# Finding the shear strain between [110] and [001] that gives InP (zinc blende) the wanted band gap

I want to know at which shear strain between [110] and [001] the band gap of InP (zinc blende) comes to 0.55 eV, within 0.01 eV. To find out, I run PBEsol calculations in GPAW 26.7.0. I can only run the calculation at the following settings: 0, +1.2, +2.4 and +3.6 %.

A run at 0 % comes first, and it yields 0.59 eV.

My first run used a setting at the end of the range, and its value came out too high. Only settings on one side remain, so I try +1.2 % next, which gives 0.55 eV.

That is close enough to the target of 0.55 eV, and I stop after two runs.